The goal was to find, among 12 crystals of space group Amm2, a crystal with a formation energy of -1.0674 eV/atom, give or take 0.0400 eV/atom. Candidates were calculated one by one with PET-OMAD-S+D3(BJ) in UPET. Earlier calculations had already given the mean nearest-neighbour distance of each candidate, as listed below.

| candidate | mean nearest-neighbour distance (Å) |
|---|---|
| Al2GaB3N6 | 1.66 |
| GaInP2 | 2.39 |
| ZnCd3Se4 | 2.51 |
| Al2Ga2AsP3 | 2.35 |
| Ga4As3P | 2.38 |
| Zn2Cu4SiGeSe8 | 2.34 |
| Al4As3P | 2.39 |
| Al8Sb6AsP | 2.51 |
| Ga4In4As3P5 | 2.41 |
| AlB5N6 | 1.47 |
| GaInAs2 | 2.48 |
| Sc2Al3GaN6 | 2.01 |

This rule held for crystals of space group Amm2 in earlier results: those with a larger mean nearest-neighbour distance mostly had a higher formation energy. It shaped the order of the search. First came Al2GaB3N6, and its formation energy turned out to be -0.3276 eV/atom. That was too high, so the next candidate had a smaller mean nearest-neighbour distance: AlB5N6, with 1.47 Å. It gave -1.0856 eV/atom. That was close enough to -1.0674 eV/atom, so this crystal was the one the search had been looking for. It took two runs.